## Screening crystals of three elements for a target minimum direct gap

We have 14 crystals of three elements and want the one with a minimum direct gap of 5.24 eV, allowing 0.20 eV. The minimum direct gap is calculated with HSE06@PBE in GPAW 26.7.0 for one candidate at a time. Before these calculations, all structures were relaxed with PBE+D3(BJ). For every candidate, the mean atomic mass is known in advance. Here are the values:

```
candidate	mean atomic mass (u)
In2Se2S (Cm)	84
ZnCdCl4 (C2/m)	53
W2TeSe3 (C2/m)	122
ReSeS (P-1)	99
WTeSe (Pnma)	130
AlBN2 (P-3m1)	16
W4Se3S5 (P1)	94
SiPbN2 (P3m1)	66
Cs3HI2 (P4/mmm)	109
CaCdCl4 (P2/m)	49
In4SeS3 (P3m1)	79
BNO2 (Pmm2)	14
MgIBr (P3m1)	77
ZrSnSe4 (P-3m1)	88
```

To choose the next candidate, we use a trend seen in earlier results for crystals of three elements: those with a higher mean atomic mass mostly have a smaller minimum direct gap.

Starting with MgIBr, we get a minimum direct gap of 4.18 eV. The result is below the target. We therefore pick a crystal with a lower mean atomic mass, ZnCdCl4 (53 u), and get 5.17 eV. The result is within the tolerance, and this crystal is the one the search was after.